The mean nearest-neighbour distance of Cd (hcp) should come to 2.955 Å, within 0.001 Å. The strain along [0001] under uniaxial stress that achieves this is sought with PBEsol in SIESTA. The available settings are -0.8, 0, +0.8 and +1.6 %, and nothing in between can be run.

Starting at 0 % yields 2.964 Å.
Above target. A second run at +0.8 % is needed to see the direction, and it gives 2.959 Å.
The last two results, joined by a straight line, point to about +1.44 %. At +1.6 %, the closest setting, the value is 2.954 Å.
Close enough to 2.955 Å. The search stops after three runs.

All runs described above are listed below in the order they were made.

\begin{tabular}{lr}
\hline
strain (\%) & mean nearest-neighbour distance (Å) \\
\hline
0 & 2.964 \\
0.8 & 2.959 \\
1.6 & 2.954 \\
\hline
\end{tabular}